Task: find the strain along [11-20] under uniaxial stress at which the band gap of MgO (wurtzite) reaches 3.266 eV, within 0.006 eV. Calculations with LDA in CP2K 2026.2. Runs are available only at -0.8, 0, +0.8 and +1.6 %.

At 0 %: 3.228 eV. To see which way to go from a value that is too low, run at +0.8 %. It gives 3.193 eV. A line through the last two results gives about -0.87 %. Nearest setting is -0.8 %, result 3.267 eV. This is within the tolerance around the target of 3.266 eV, so the search ends here after three runs.